For ScPb2SbO6 (P4/mmm), the biaxial strain in the (100) plane is varied until the calculated mean nearest-neighbour distance equals 2.1622 Å within 0.0008 Å. All runs use r2SCAN in the unnamed code. Calculations are available only at the settings 0, +1.2, +2.4 and +3.6 %.

The first run, at +2.4 %, gives 2.1642 Å. It is established that stretching a crystal usually moves its atoms apart. Since the value so far is too high, the search moved to +1.2 %, where the calculation gave 2.1603 Å. Although the target of 2.1622 Å lies between the results for +1.2 % and +2.4 %, which are adjacent settings, neither result is within the tolerance. Of the two, +1.2 % comes closest, giving 2.1603 Å. Interpolating linearly between them, the target would be reached at about +1.8 %.